A band gap of 1.403 eV, to within 0.090 eV, is sought among 16 crystals that contain silver. Each candidate in turn is calculated with r2SCAN in the unnamed plane-wave code. The following table lists the formation energy of the candidates, drawn from calculations carried out earlier.

| candidate | structure | formation energy (eV/atom) |
|---|---|---|
| Ta3AgPtW3 | Pmmm | 0.0718 |
| LiAgB2S4 | I-4 | -0.6404 |
| Zn2GaAgS4 | I-42m | -0.8164 |
| Ag6Au7 | R-3m | 0.0047 |
| CdAg2GeSe2S2 | Fmm2 | -0.4061 |
| CuAg2Pd3Sn2 | Pmm2 | -0.2163 |
| Zn2AlAgSe2S2 | Fmm2 | -0.8612 |
| GaAgSe2 | I-42d | -0.5423 |
| Ag2B | Pnnm | 0.8243 |
| CuAg5Sn2 | Pm | 0.0552 |
| Cu2AgC3S3N3 | Cm | 0.1341 |
| Rb3Ag3Bi2 | P-6m2 | 0.0635 |
| LiAl3Ag2Te6 | P31m | -0.4328 |
| TiCuAgRu | P4mm | -0.1401 |
| Na7Ag2P3 | C2/m | -0.2642 |
| BeAg2SnS4 | I-4 | -0.5655 |

For crystals that contain silver, previous results indicate that the formation energy and the band gap tend to move in opposite directions, a higher formation energy mostly accompanying a smaller band gap. The next candidate is chosen with this in mind.

1. Beginning with Zn2GaAgS4, the result is 2.034 eV.
2. Since the result exceeds the target, GaAgSe2 is chosen next for its higher formation energy of -0.5423 eV/atom. Its value is 0.840 eV.
3. Joining the last two results by a straight line gives a formation energy of about -0.6715 eV/atom for the target. LiAgB2S4, with -0.6404 eV/atom, is the closest of those remaining and gives 2.368 eV.
4. This is too high, so the next candidate has a higher formation energy: BeAg2SnS4, with -0.5655 eV/atom. It gives 1.411 eV.

The crystal sought has therefore been found, after four runs.